For Y3Sc2Al2N7 (R3m), we look for the biaxial strain in the (0001) plane that brings the minimum direct gap to 1.31 eV, allowing a deviation of 0.01 eV, and we do so by running r2SCAN calculations in VASP. The crystal structures used here had been relaxed beforehand with PBE. The calculations, however, can be carried out only at -1.5, -1, -0.5 and 0 %, so any answer has to come from among these settings.

The search opens with a run at 0 %, which gives 1.35 eV. A value that is too high at an end of the range tells us which way to go, since settings exist on one side only. The next step is -0.5 %, and this run gives 1.30 eV. The result therefore lies close enough to the target of 1.31 eV, and we stop after two runs. To reach exactly 1.31 eV, interpolation between the runs indicates a setting of about -0.400 %.